# Searching crystals that contain indium for a wanted density

Which of these 13 crystals that contain indium has a density of 8.54 g/cm³, within 0.20 g/cm³? The density is calculated with PET-MAD-S 1.6 in UPET 0.3.1, one candidate at a time. The mean atomic mass is already known for every candidate and is listed below.

```
candidate	structure	mean atomic mass (u)
GaIn5As3N3	Cm	75.88
Al2InB3N6	Cm	23.77
GaInTe3	R32	113.47
SrGa2In2	Imm2	91.34
Al3Ga2In3P8	Cm	50.79
LaV2InO8	I-4m2	40.30
InBi	NiAs type	161.90
GaInAg2O4	P-3m1	58.03
Li3In	I4/mmm	33.91
Sc4Al2InN7	I4mm	31.90
In4SbAs2P	R3m	95.23
InCuAg2	P3m1	98.53
InAg5	R32	109.03
```

Among crystals that contain indium, a higher mean atomic mass has mostly gone with a higher density in earlier results, and the search uses that as a guide.

We start with GaInAg2O4, which gives 7.23 g/cm³. Too low. We move to a higher mean atomic mass and try SrGa2In2 (91.34 u), which gives 6.06 g/cm³. SrGa2In2 didn't behave as the rule of thumb suggests, and the result drifted from the target. Other factors besides the mean atomic mass matter here, and we keep going. Since that is too low, we pick InBi, whose mean atomic mass is higher at 161.90 u. Its result is 8.59 g/cm³. So this is the crystal we were looking for.